## Determination of the biaxial strain in the (0001) plane at which Si4SnC5 (R3m) attains a specified density

Which biaxial strain in the (0001) plane gives Si4SnC5 (R3m) a density of 4.42 g/cm³, to a tolerance of 0.02 g/cm³? Runs with LDA in CP2K 2026.2 settle the question. Calculations are available at the following settings only: -1.5, 0, +1.5 and +3 %.

At 0 %, the starting point, the result is 4.37 g/cm³.
It is known that stretching a crystal usually lowers its density. With the current value too low, the appropriate next setting is therefore −1.5 %, giving 4.49 g/cm³.
The target of 4.42 g/cm³ lies between the results for −1.5 % and 0 %, which are neighbouring settings, but neither falls within the tolerance. The closer of the two is 0 %, at 4.37 g/cm³. A linear interpolation between them reaches the target at about −0.6 %.